# Searching crystals that contain zinc for a wanted effective electron mass

We look for a crystal with an effective electron mass of 0.36 mₑ, within 0.01 mₑ. There are 13 crystals that contain zinc to choose from. Each candidate is calculated on its own, with LDA in VASP.

We already know the minimum direct gap of every candidate from earlier calculations:

| candidate | structure | minimum direct gap (eV) |
|---|---|---|
| ZnSnO2 | P4mm | 1.764 |
| Mg2ZnO3 | P-3m1 | 3.433 |
| ZnCd3Se4 | Cm | 0.507 |
| MgZnSi2O6 | R3 | 5.000 |
| Sc2ZnSe2S2 | Cmm2 | 1.902 |
| MgZn2S3 | Imm2 | 2.465 |
| Mg4ZnO5 | Immm | 3.817 |
| ZnS | P6_3mc | 2.175 |
| Cs2Zn3SeN2 | P6/mmm | 0.603 |
| Zn2HgSeS2 | Cm | 0.696 |
| ZnCd2Te2Se | Imm2 | 0.542 |
| Cs2ZnS2 | Ibam | 2.837 |
| Zn3Be2Te4Se | Imm2 | 1.545 |

Among crystals that contain zinc, the effective electron mass is mostly larger where the minimum direct gap is larger. This is known from earlier results. We choose candidates with it in mind.

The search begins with ZnCd2Te2Se, which gives 0.06 mₑ.

Too low. We move to a larger minimum direct gap and choose Mg2ZnO3, whose minimum direct gap is 3.433 eV. The result is 0.33 mₑ.

A straight line through the last two results puts the target at a minimum direct gap of about 3.754 eV. Of the crystals left, Mg4ZnO5 comes nearest, with 3.817 eV. It gives 0.35 mₑ.

This matches the target of 0.36 mₑ. The search ends here.